### Pressure needed for a target lattice parameter a of TiSnPb2O6 (P4/mmm)

Task: set the pressure so that the lattice parameter a of TiSnPb2O6 (P4/mmm) is 3.9624 Å, within 0.0020 Å. Method: PET-OMAD-S. Program: UPET. Runs are possible only at 0, 2, 4 and 6 GPa.

Run 1 is at 0 GPa. It gives 4.0089 Å. Result so far: too high. From physics, pressure usually shortens the lattice parameters. The search therefore continues with 2 GPa, which gives 3.9928 Å.

A linear estimate from the last two runs gives about 5.8 GPa. The run is made at 6 GPa, the nearest setting. Result: 3.9636 Å. This matches 3.9624 Å within the tolerance. The search stops after three runs.